This section identifies which of 10 crystals of space group P-6m2 has a minimum direct gap of 1.734 eV, within 0.100 eV. The minimum direct gap is calculated for one candidate at a time with PW91 in GPAW 26.7.0. The calculations start from structures that had already been relaxed with PBEsol. Already known for all candidates is the mean atomic mass, shown in the table below.

| candidate | mean atomic mass (u) |
|---|---|
| Y5GaN6 | 49.9 |
| GaTlBi2O6 | 78.8 |
| AlGaBi2O6 | 61.1 |
| Sc2AlInO6 | 32.8 |
| Sc2AlGaO6 | 28.3 |
| AlGaIn2S6 | 51.9 |
| Pb3TeSe2 | 151.2 |
| Sc2AlBiO6 | 42.2 |
| AlGaIn2O6 | 42.2 |
| YSc2AlO6 | 30.2 |

Earlier calculations on crystals of space group P-6m2 indicate that mean atomic mass and minimum direct gap mostly move in opposite directions: a higher mean atomic mass usually accompanies a smaller minimum direct gap. The candidates are chosen accordingly.

The first candidate is Sc2AlInO6, with a minimum direct gap of 2.828 eV. A result above the target calls for a crystal with a higher mean atomic mass. The next candidate, AlGaBi2O6 (61.1 u), gives 1.697 eV. The result matches the target of 1.734 eV within the tolerance, so this is the crystal that was looked for.